Using GPAW with GLLB-SC, candidates among 9 crystals that contain gallium are calculated one by one until one has a band gap of 0.659 eV, within 0.100 eV. Relaxation of the structures was done separately, with PBEsol, before the runs listed here.

Known mean atomic masses of the candidates:

```
candidate           mean atomic mass (u)
Al3GaAs2P2 (Pm)                    45.31
Ga3AlN4 (Pm)                       36.52
LiGaS2 (Pmn2_1)                    35.20
AlGa3Sb4 (P-4m2)                   90.40
Ga2O3 (Cmc2_1)                     37.49
ScAlGa2N4 (P-42m)                  33.43
YScGaN3 (P3m1)                     40.93
Na2Ga2Te3Se (Fmm2)                 80.90
Ga2InN3 (Cmc2_1)                   49.38
```

Guide for the choice: in earlier results for crystals that contain gallium, a higher mean atomic mass mostly comes with a smaller band gap.

Run 1 is LiGaS2. Result: 2.993 eV. Since the value is too high, a crystal with a higher mean atomic mass is chosen next. This is Na2Ga2Te3Se, with 80.90 u, and it gives 1.077 eV. To bring the value down, AlGa3Sb4 is chosen (mean atomic mass 90.40 u, higher). Result: 0.725 eV. Match found. The search ends with this crystal.